# Sn (I4/mmm): finding the biaxial strain in the (110) plane that gives the wanted density

The task is to find the biaxial strain in the (110) plane that brings the density of Sn (I4/mmm) to 7.728 g/cm³, within 0.004 g/cm³. Calculations with LDA in VASP answer it. We restrict the search to -2.4, -1.2, 0, +1.2 and +2.4 %, since the setup allows runs at these settings only.

We start at 0 % and get 7.636 g/cm³. The result so far is too low. Since stretching a crystal usually lowers its density, the search moves to -2.4 %, which gives 7.731 g/cm³. The value is close enough to 7.728 g/cm³, so no further runs follow.